Al4SbAs2P (Pmm2): volume per atom as controlled by strain along [100] under uniaxial stress

The aim is to find the strain along [100] under uniaxial stress at which Al4SbAs2P (Pmm2) has a volume per atom of 23.811 Å³ (tolerance 0.010 Å³). Calculations were run with PBEsol in Quantum ESPRESSO. The available settings are limited to 0, +0.8, +1.6 and +2.4 %.

Starting at 0 %, the value obtained is 23.630 Å³. It is known that stretching a crystal usually gives it more volume. As the value at this point was too low, +0.8 % was chosen next and returned 23.720 Å³. A straight line through the last two runs reaches the target at about +1.61 %. The nearest available setting is +1.6 %, which gives 23.807 Å³. The result falls within the tolerance, which completes the search.